The question here is at which share of Sb replaced by As the lattice parameter a of AlGa4Sb5 (Imm2) reaches 4.2932 Å, within 0.0200 Å. Calculations with optB88-vdW in CP2K are used to answer it. Calculations are available only at the following settings: 0, 40, 60, 80 and 100 %.

The search opens with a run at 60 %, which gives 4.2219 Å. Since the result is too low and one point says nothing about the trend, we add a run at 0 %. It gives 4.4307 Å. From a linear estimate based on the last two runs, the target should be reached near 40 %. The closest setting we can use is 40 %, and it yields 4.2992 Å. This is within the tolerance, so the search ends here after three runs.